The task is to find which of 13 films that contain aluminium has a surface energy of 0.84 J/m², within 0.03 J/m². The surface energy is calculated for one candidate at a time, with MACE-MPA-0+D3(BJ) in MACE. Earlier calculations give the mean nearest-neighbour distance for every candidate. They are listed below.

| candidate | crystal structure | film | mean nearest-neighbour distance (Å) |
|---|---|---|---|
| Al3InSb3As(11-20) | R3m | 4.3 Å | 2.6457 |
| Al2InSbAs2(100) | Imm2 | 8.4 Å | 2.5088 |
| Al4CO4(010) | Cmc2_1 | 8.6 Å | 1.7838 |
| Al3SbAsP(010) | Cm | 6.1 Å | 2.3930 |
| AlInCdO4(11-20) | R3m | 6.7 Å | 1.9716 |
| GaAlSb2(11-20) | R3m | 8.8 Å | 2.6424 |
| Al4GaSb4P(11-20) | R3m | 6.4 Å | 2.5385 |
| GaAlAs2(010) | Cm | 17.9 Å | 2.4440 |
| AlP(110) | zinc blende | 17.4 Å | 2.3369 |
| Al4GaSb5(11-20) | R3m | 8.7 Å | 2.6463 |
| Al3Sb2As(11-20) | P3m1 | 8.5 Å | 2.5415 |
| Al4GaAs5(100) | I-4 | 18.0 Å | 2.4592 |
| Al2CS(11-20) | P3m1 | 3.5 Å | 1.9867 |

The choice of candidates is guided by earlier results. For films that contain aluminium, those with a larger mean nearest-neighbour distance mostly have a lower surface energy.

A first calculation for Al4GaSb4P(11-20) yields a surface energy of 0.68 J/m². This result is too low. A crystal with a smaller mean nearest-neighbour distance is therefore next. This is GaAlAs2(010), with a mean nearest-neighbour distance of 2.4440 Å. It gives 0.80 J/m². The last two results define a straight line. It reaches the target at a mean nearest-neighbour distance of about 2.4125 Å. Al3SbAsP(010) is nearest among those left, at 2.3930 Å, and it gives 0.84 J/m². The target of 0.84 J/m² is reached within the tolerance. This crystal is the answer, found after three runs.